For Hf4TaC5 (R-3m), the question is which biaxial strain in the (10-10) plane brings the density to 13.45 g/cm³, within 0.03 g/cm³. Runs with PET-OMAD-S in UPET settle it. For this question the available settings are -1, 0, +1 and +2 %, and the answer must be drawn from among them.

The first run, at +1 %, gives 13.11 g/cm³. It helps here to recall that stretching a crystal usually lowers its density. The value obtained so far is too low, so the next run uses 0 %, on the side this indicates, and yields 13.29 g/cm³. By a linear estimate from the two latest runs the target lies at about -0.9 %, so the next run is made at -1 %, the nearest setting available. It gives 13.47 g/cm³. With this result inside the tolerance, the search is complete. It took three runs.